Which of 8 crystals of space group Pa-3 has a transverse speed of sound of 2.792 km/s, within 0.100 km/s? Candidates are calculated one by one with SevenNet-0 in SevenNet 0.13.0. Each candidate comes with a known mean atomic mass, as follows:

| candidate | mean atomic mass (u) |
|---|---|
| NiAs2 | 69.51 |
| PdTe2 | 120.54 |
| PtAs2 | 114.97 |
| IrO2 | 74.74 |
| PdAs2 | 85.42 |
| RuO2 | 44.36 |
| PdSe2 | 88.12 |
| TiO2 | 26.62 |

Among crystals of space group Pa-3, those with a higher mean atomic mass mostly have a lower transverse speed of sound, according to earlier results. The choice follows that.

To begin, PdTe2 was calculated. It gives 0.908 km/s.

Too low. A crystal with a lower mean atomic mass comes next: IrO2, at 74.74 u. It gives 2.799 km/s.

That matches 2.792 km/s within the tolerance, so this is the crystal.